Problem: at which share of Se replaced by N does the lattice parameter b of MgZnSe2 (Cm) reach 3.9980 Å, within 0.0040 Å? Calculations with PBEsol in VASP answer this. Runs can be carried out at 0, 6.25, 12.5 and 25 % and at no other setting.

The first run, at 0 %, gives 4.0874 Å. The first run, made at the end of the available range, gave too high a value. This leaves the settings on one side only. Of these, 12.5 % is next, and it yields 3.9902 Å. The target is enclosed by the runs at 0 % and 12.5 %. At 6.25 %, between them, the value is 3.9992 Å. The result lies within the tolerance, and the search stops here, after three runs. By interpolation between the runs, 3.9980 Å lies at about 7.08 %.

The table below collects every run described so far, in the sequence in which they were performed.

```
share replaced (%)   b (Å)
0                   4.0874
12.5                3.9902
6.25                3.9992
```